The task is to find, among 11 crystals with the zinc-blende structure, one whose maximum zone-centre phonon frequency without LO shift is 263.4 cm⁻¹ within 10.0 cm⁻¹. Calculations use PBE in Quantum ESPRESSO, one crystal at a time.

Known volume per atom of the candidates, from earlier calculations, is listed below.

```
candidate,volume per atom (Å³)
GaBi,33.58
TlI,62.50
TiGe,24.93
AlSb,30.10
PtGe,22.19
AlP,20.86
BeTe,22.72
CuO,11.59
AgBr,31.49
AlAs,23.56
AlN,10.67
```

The choice is guided by earlier results for crystals with the zinc-blende structure: where the volume per atom is larger, the maximum zone-centre phonon frequency without LO shift is mostly lower.

For AgBr, the first candidate, the result is 97.3 cm⁻¹.

Too low, so next is AlP, with its smaller volume per atom (20.86 Å³). It comes out at 426.9 cm⁻¹.

The last two results, on a straight line, call for a volume per atom near 26.13 Å³. TiGe comes closest with 24.93 Å³ and gives 244.0 cm⁻¹.

A straight line through the last two results puts the target at a volume per atom of about 24.50 Å³. Of those left, AlAs comes nearest (23.56 Å³) and gives 346.4 cm⁻¹.

No match found. The expected volume per atom runs from 23.56 Å³ to 24.93 Å³, based on the results so far and the search rule. No untried candidate lies in this interval. The nearest result was that of TiGe, at 244.0 cm⁻¹.